We look for a volume per atom of 12.91 Å³, within 0.80 Å³, among 15 crystals that contain magnesium. Each candidate is calculated in turn with PBE+D3(BJ) in VASP 6.6.1.

Below, the candidates are listed with their known mean atomic masses.

| candidate | structure | mean atomic mass (u) |
|---|---|---|
| MgIn2Se4 | spinel | 81 |
| MgZnCl4 | P2/m | 39 |
| MgHgBr4 | P-4m2 | 91 |
| MgSn5O6 | Pmm2 | 59 |
| CaMgBr2Cl2 | Cm | 49 |
| Mg2SnO4 | spinel | 33 |
| MgTiO3 | P4mm | 24 |
| CaMgPI | R3m | 56 |
| MgSnAs2 | R3m | 73 |
| MgSnP2 | R3m | 51 |
| MgGeN2 | P3m1 | 31 |
| Mg2Zn2Br3Cl5 | P1 | 50 |
| Mg4SiSnO8 | F-43m | 27 |
| MgCu2 | cubic Laves | 50 |
| MgTe | wurtzite | 76 |

To choose among the candidates, we use what earlier results show for crystals that contain magnesium: a higher mean atomic mass mostly comes with a larger volume per atom. We start with CaMgBr2Cl2. Its volume per atom comes out as 27.01 Å³. Too high, so a lower mean atomic mass is wanted next. MgTiO3, with 24 u, gives 12.46 Å³. So this crystal meets the target 12.91 Å³, and no further candidates need to be checked.